Searching crystals of three elements for a wanted minimum direct gap

Among 11 crystals of three elements, we look for one that reaches a minimum direct gap of 0.94 eV, within 0.08 eV, calculating each candidate with rev-vdW-DF2 in VASP.

We know the mean nearest-neighbour distance of each candidate from earlier calculations, and the table shows these values.

| candidate | structure | mean nearest-neighbour distance (Å) |
|---|---|---|
| Zn2TeSe | R3m | 2.52 |
| ZnPS3 | C2/m | 2.15 |
| SnPbO2 | Cmc2_1 | 2.17 |
| W4Te5Se3 | P3m1 | 2.65 |
| Ge2NCl | Pmn2_1 | 2.15 |
| SiSn2S4 | P2_1/c | 2.30 |
| Zn3Se2S | P4/nmm | 2.47 |
| ZrGeTe4 | Cmc2_1 | 2.76 |
| AlH2N | P3m1 | 1.33 |
| SnSO | P3m1 | 2.31 |
| In2SeS | P-6m2 | 2.61 |

Among crystals of three elements, a larger mean nearest-neighbour distance mostly goes with a smaller minimum direct gap, as earlier results show. The search uses this to choose its candidates.

1. The search starts with AlH2N, whose minimum direct gap comes out as 5.09 eV.
2. A larger mean nearest-neighbour distance should bring the value down, so we try Zn3Se2S (2.47 Å) and find 1.57 eV.
3. A linear estimate gives a mean nearest-neighbour distance of about 2.67 Å. W4Te5Se3 comes nearest among the remaining candidates, with 2.65 Å, and its result is 0.89 eV.

The crystal thus fulfils the condition, and the search ends after three runs.